Which of 14 films that contain iridium has a density of states near the Fermi level of 0.317 states/eV per atom, within 0.040 states/eV per atom? The density of states near the Fermi level is calculated with PBE in GPAW 26.7.0, one candidate at a time. For each candidate, the mean nearest-neighbour distance comes from earlier calculations. They are listed below.

| candidate | crystal structure | film | mean nearest-neighbour distance (Å) |
|---|---|---|---|
| Ir2B3(100) | C2/m | 5.2 Å | 1.9638 |
| IrO2(100) | rutile | 11.4 Å | 1.9663 |
| IrW(001) | Pmma | 14.6 Å | 2.7199 |
| Cu3Ir2(111) | – | 10 Å, Ir at the surface | 2.5587 |
| PtIrSiGe(010) | P2_1/m | 5.5 Å | 2.3997 |
| Rh2Ir(11-20) | CdI2 type | 4.1 Å | 2.5573 |
| LaIr2As2(110) | P4/nmm | 6.5 Å | 2.6000 |
| Al4CuIr(100) | I422 | 9.1 Å | 2.4914 |
| ZnRhIrGe(110) | F-43m | 8.6 Å | 2.5608 |
| YIrC2(010) | Amm2 | 11.6 Å | 1.8504 |
| Ir2P(111) | antifluorite | 6.5 Å | 2.3790 |
| NiIrRu2Ge2(001) | P-4m2 | 6.2 Å | 2.6173 |
| PdIrGe(100) | P4/nmm | 9.7 Å | 2.4663 |
| IrTe2(10-10) | CdI2 type | 3.4 Å | 2.5854 |

The choice of candidates draws on a trend seen in films that contain iridium. There, a larger mean nearest-neighbour distance mostly goes with a higher density of states near the Fermi level.

The first candidate is Rh2Ir(11-20). Its density of states near the Fermi level comes out at 2.073 states/eV per atom. This is above the target. A candidate with a smaller mean nearest-neighbour distance should help, and YIrC2(010) has one, at 1.8504 Å. Its result is 0.182 states/eV per atom. The last two results define a straight line. It reaches the target at a mean nearest-neighbour distance of roughly 1.9009 Å. Ir2B3(100), at 1.9638 Å, is the nearest candidate left, and it gives 0.302 states/eV per atom. This crystal is the one the search was looking for.